Goal of this workflow: a band gap of 0.908 eV (within 0.002 eV) for YSc2Al3N6 (C2/m), reached by adjusting the biaxial strain in the (001) plane. Each run is a PBEsol calculation in Quantum ESPRESSO. The set of settings that can be run is fixed to -2, -1, 0, +1 and +2 %.

Our first setting is +1 %, which gives 0.904 eV.

Since the result falls short and a single run shows no direction, we check 0 % as well. There the value is 0.890 eV.

Since the value moved away from the target, we switch direction and calculate at +2 %, which gives 0.908 eV.

This is within the tolerance of the target, so the search stops here.